At which pressure does the lattice parameter a of SnGeSiC (Pmm2) reach 3.2188 Å, within 0.0020 Å? This was determined by PBEsol calculations in VASP. Runs can be carried out at 0, 1.5, 3 and 4.5 GPa and at no other settings.

At 0 GPa, the initial calculation yields 3.2359 Å. The result up to this point is too high. Given that pressure usually shortens the lattice parameters, the setting 1.5 GPa is taken next, and it gives 3.2198 Å. The tolerance is satisfied with this run, which concludes the search after two runs.